The task is to identify, among 11 crystals of 5 elements, a crystal whose minimum direct gap equals 3.811 eV within 0.100 eV. Calculations are performed with vdW-DF-cx in SIESTA for one candidate at a time. To guide the search, we use the mean atomic mass, which is known for each candidate and is shown below.

```
candidate	mean atomic mass (u)
CdAgHCO3 (P-6m2)	40
NaLiTaNbO6 (R3)	40
KCaCO3F (P-6m2)	23
Zn4Si2GeSnN8 (P1)	39
Rb2Ti2Au2PN3 (Fmm2)	73
Rb2Zr2Au2PN3 (Fmm2)	82
KSrHfBiO6 (F-43m)	61
KCdHCO3 (P-6m2)	30
AlInCu2SeS3 (P1)	56
RbLaMgMoO6 (F-43m)	44
NaLaMgMoO6 (F-43m)	38
```

For crystals of 5 elements, earlier results indicate that a higher mean atomic mass mostly comes with a smaller minimum direct gap, so the next candidate is picked accordingly.

For Rb2Ti2Au2PN3, with which the search opens, the result is 0.866 eV.

Because the last result is too low, we move to KCdHCO3, whose mean atomic mass of 30 u is lower. The calculation yields 1.404 eV.

To raise the value toward the target, a crystal with a lower mean atomic mass is chosen next: KCaCO3F, at 23 u, which gives 4.643 eV.

In total, three runs were carried out, and the search ends without locating the wanted crystal. From the trend in the results and the guiding rule, its mean atomic mass ought to lie between 23 u and 30 u, but the remaining candidates all fall outside this window. The nearest value found belongs to KCaCO3F and amounts to 4.643 eV.